This search covers 10 crystals of space group Cm. The goal is a formation energy of −1.481 eV/atom, within 0.070 eV/atom. Each candidate is calculated in turn with PBEsol in VASP 6.6.1.

Previously calculated values of the volume per atom are shown below. Each row is one candidate.

```
candidate      volume per atom (Å³)
Co2NiRu2Si10                   13.4
Hf2TaN3                        11.3
ZrHfTi2N4                      10.5
AlGa5Sb6                       28.7
AlGa5P3N3                      15.1
MgZnCd3O5                      14.3
Al2GaIn5Sb8                    25.2
Cd3Pb9Te6SeS5                  28.0
Al2GaSb3As4P2                  23.6
TaIn2SbO8                      12.8
```

Among crystals of space group Cm, a larger volume per atom usually goes with a higher formation energy. The search uses this to pick the next candidate.

First, ZrHfTi2N4 is calculated. It gives −1.927 eV/atom. The last result is too low. A larger volume per atom should help, so AlGa5P3N3 (15.1 Å³) is calculated. It gives −0.432 eV/atom. By a straight line through the last two results, the target lies near a volume per atom of 11.9 Å³. The next candidate is Hf2TaN3, with 11.3 Å³. It gives −1.488 eV/atom. The search is complete after three runs. This crystal meets the target.